# Crystals that contain nitrogen with a chosen bulk modulus

We search 12 crystals that contain nitrogen for a bulk modulus of 38.27 GPa, within 9.00 GPa. The calculations use PET-OMat-S in UPET. One candidate is done at a time. Earlier calculations give the volume per atom of each candidate:

\begin{tabular}{lr}
\hline
candidate & volume per atom (Å³) \\
\hline
Sc4InN5 (I4/m) & 11.828 \\
Mg4MoN4 (P-43m) & 12.837 \\
Ta2VN3 (P-6) & 10.837 \\
YAl2GaN4 (P-42m) & 12.715 \\
Y2Sc3AlN6 (C2/m) & 12.156 \\
NbMo3N4 (P2/m) & 10.293 \\
Sc5GaN6 (P-6m2) & 13.276 \\
Al2Ga2P3N (Fmm2) & 17.921 \\
MgZn3Si4N8 (P1) & 10.641 \\
Sr6SbPN2 (P4/mmm) & 27.363 \\
Sc4Al2InN7 (R3m) & 10.860 \\
Li2GeN2 (I4/mmm) & 14.878 \\
\hline
\end{tabular}

For crystals that contain nitrogen, a larger volume per atom mostly goes with a lower bulk modulus. We use this to pick the next candidate.

First candidate: Mg4MoN4, giving 129.42 GPa. The last result is too high. So a crystal with a larger volume per atom is next: Al2Ga2P3N, with 17.921 Å³. It gives 92.66 GPa. By a linear estimate the target lies at a volume per atom near 25.443 Å³. Among those left, Sr6SbPN2 is closest (27.363 Å³). Its result: 46.98 GPa. The tolerance is met, so this is the crystal we wanted.